# Finding the biaxial strain in the (001) plane that gives GaAgHg2Te4 (I-42m) a wanted volume per atom

We want to find the biaxial strain in the (001) plane at which GaAgHg2Te4 (I-42m) attains a volume per atom of 33.69 Å³, to within 0.03 Å³. This is done with a series of calculations using PET-OMat-S in UPET. For this question we are restricted to runs at -2.25, -1.5, -0.75 and 0 %.

The search opens with a run at 0 %, and the result is 34.27 Å³. The result up to this point is too high. It is known that stretching a crystal usually gives it more volume, so the setting has to be shifted accordingly, and with −0.75 % the calculation gives 34.09 Å³. The linear estimate based on the two most recent runs is about −2.42 %. Since −2.25 % is the nearest setting available, we calculate there and find 33.70 Å³. This lies within the tolerance of the target, so the search ends here.

The runs described above are gathered in the table that follows, arranged in the order in which they were performed.

| strain (%) | volume per atom (Å³) |
|---|---|
| 0 | 34.27 |
| −0.75 | 34.09 |
| −2.25 | 33.70 |